# Locating the biaxial strain in the (001) plane that yields a desired volume per atom for Ni3Bi4 (C2/m)

Using SevenNet 0.13.0 with SevenNet-l3i5, we search for the biaxial strain in the (001) plane that brings the volume per atom of Ni3Bi4 (C2/m) to 21.619 Å³ within 0.020 Å³. Calculations are available only at 0, +1, +2 and +3 %.

We start at 0 % and obtain 21.157 Å³. The value obtained so far is too low. It is known that stretching a crystal usually gives it more volume, so the search moves to +1 % and obtains 21.309 Å³. Linear estimation from the two latest runs gives about +3.0 %. The nearest available setting is +3 %, which returns 21.614 Å³. This lies within the tolerance, and the search ends after three runs.